This section determines the share of Ge replaced by C at which GeSn (zinc blende) attains a volume per atom of 26.926 Å³, within 0.700 Å³, using SevenNet-l3i5 calculations carried out in SevenNet. Calculations are available at 0, 25, 50, 75 and 100 % and at no other settings.

The first run, at 25 %, gives 25.672 Å³.
This is too low. Since a single run does not show in which direction to move, a second run is made at 50 %. It gives 22.329 Å³.
That step moved the value away from the target. The search therefore turns to the other side, to 0 %, which gives 28.922 Å³.
Between 0 % and 25 %, two adjacent settings, the target of 26.926 Å³ is passed, but both results miss it by more than the tolerance. Of these, 25 % comes nearest, at 25.672 Å³. Linear interpolation places the target at about 15 %.